Selecting among crystals that contain arsenic by Debye temperature

Which of 14 crystals that contain arsenic has a Debye temperature of 416.3 K, within 8.0 K? The candidates were calculated one at a time with PET-MAD-S 1.6 in UPET to answer this. The following table gives the known mean atomic mass of each candidate.

```
candidate             mean atomic mass (u)
AlGaIn4As6 (P3m1)                     83.8
Ga4Sb2AsP (P3m1)                      78.5
Ga3InSb2As2 (P3m1)                    89.7
In3SbAsP (Cm)                         95.4
Al5GaAs3P3 (Cm)                       43.5
Al3GaSb3As (Cm)                       73.9
Zn3Al3Sb2AsSe3 (Cm)                   69.4
Ba4LiAuPt2As4 (Imm2)                 120.3
Ba2Cu2AsP (P-6m2)                     84.6
Sc4AsN3 (Cm)                          37.1
Y2GaIn2As (Amm2)                      92.0
InAs (NiAs type)                      94.9
Ca3AsF3 (Pm-3m)                       36.0
Cs2AgAsCl6 (Fm-3m)                    66.1
```

The choice of candidates was guided by a trend seen earlier for crystals that contain arsenic: where the mean atomic mass is higher, the Debye temperature is mostly lower.

1. The search begins with In3SbAsP, which gives a Debye temperature of 228.4 K.
2. To raise the value, the search moves to a lower mean atomic mass and takes Ca3AsF3 (36.0 u), which gives 410.8 K.

This is the crystal that was sought, and the search ends here.